How the biaxial strain in the (010) plane sets the density of In2Ni3Sb2 (Cm)

For In2Ni3Sb2 (Cm), we look for the biaxial strain in the (010) plane that brings the density to 8.462 g/cm³, allowing a tolerance of 0.020 g/cm³. Each run is a PET-OMat-S calculation in UPET 0.3.1. Only the following settings can be computed: -1.5, 0, +1.5 and +3 %.

Our starting point is +1.5 %. There the result is 8.348 g/cm³. We know that stretching a crystal usually lowers its density. With the current value too low, this points to -1.5 % as the next setting, and the run there gives 8.582 g/cm³. A straight line through the last two runs reaches the target at about 0.0 %. The nearest setting available is 0 %, which gives 8.463 g/cm³. With this, the target of 8.462 g/cm³ is met within the tolerance, and we stop.